The task is to find the strain along [1-100] under uniaxial stress for which the volume per atom of KHgSb (P6_3/mmc) equals 33.73 Å³, allowing 0.03 Å³. Runs are done with PET-OMAD-S in UPET. Only -4.5, -3, -1.5 and 0 % can be run, and nothing else is available.

Began at -4.5 % and got 33.13 Å³. -3 % next, because the value is too low and stretching a crystal usually gives it more volume. Result: 33.31 Å³. From a linear estimate the target lies at about +0.5 %. The run at 0 %, as near as is available, gives 33.72 Å³. 33.72 Å³ at 0 % meets the target of 33.73 Å³. Done in three runs.

Summary of the runs above, earliest first.

\begin{tabular}{lr}
\hline
strain (\%) & volume per atom (Å³) \\
\hline
-4.5 & 33.13 \\
-3 & 33.31 \\
0 & 33.72 \\
\hline
\end{tabular}